## Locating a target uniaxial stress for Y2ScInN4 (C2/m) by varying the strain along [001] under uniaxial stress

Calculations with UPET, using PET-MAD-S 1.6+D3(BJ), are employed to determine the strain along [001] under uniaxial stress at which the uniaxial stress of Y2ScInN4 (C2/m) equals 5.859 GPa to within 0.600 GPa. Calculations are, however, available only at -2.4, -1.2, +1.2 and +2.4 %, so the answer must be drawn from these settings alone.

The calculation at -2.4 % returns -6.790 GPa. It is known that more stretching needs more tensile stress. As the result obtained so far is too low, the search moves accordingly to -1.2 %, where the value is -3.323 GPa.

Drawing a straight line through the two most recent results, one expects the target at roughly +2.0 %. At +2.4 %, the nearest available setting, the value is 5.985 GPa. The target of 5.859 GPa is thereby met to within the tolerance, and the search stops here.